The minimum direct gap of crystals that contain scandium and the search for a given value

Which of 8 crystals that contain scandium has a minimum direct gap of 3.18 eV, within 0.05 eV? To find out, I calculated the minimum direct gap of the candidates one at a time with RPBE in GPAW. The calculations used crystal structures that had previously been relaxed with PBEsol. The table below lists the mean atomic mass of each candidate, which was known beforehand:

```
candidate	structure	mean atomic mass (u)
ScAlGaInO6	Cm	35
ScInO3	P6_3/mmc	42
Sc2O3	Ia-3	28
Sc2GaN3	P-3m1	34
ScGaO3	Cm	33
ScNbSi2O8	I-4m2	27
ScAl2In3N6	P31m	44
CuScO2	R-3m	35
```

Among crystals that contain scandium, a higher mean atomic mass has mostly gone together with a smaller minimum direct gap in earlier results, and this guided the search.

For Sc2GaN3, the first candidate, the result was 2.08 eV. This value is too low. A lower mean atomic mass was called for, so I chose ScNbSi2O8, at 27 u, which gave 3.19 eV. The search can stop here, as this crystal matches the target value, 3.18 eV.